### Electronic permittivity of Li2O (antifluorite) as a function of share of O replaced by S

At which share of O replaced by S does the electronic permittivity of Li2O (antifluorite) reach 3.337, within 0.050? Calculations with PBEsol in the unnamed plane-wave code answer this. Calculations can be done for 0, 25, 50 and 75 % and for no other setting.

First run: at 75 %, the value is 3.856. The first run sat at the edge of the available settings. Its value came out too high. All remaining candidates lie on one side, and 50 % is next. It yields 3.651. Drawing a straight line through the last two results gives about 12 %. The nearest setting we can use is 0 %. There the value is 2.945. The last two runs, joined by a straight line, hit the target near 28 %. The closest available setting is 25 %, which gives 3.342. The result lies within the tolerance. No further runs are needed.

The following table collects every run, in order of execution.

```
share replaced (%)	electronic relative permittivity
75	3.856
50	3.651
0	2.945
25	3.342
```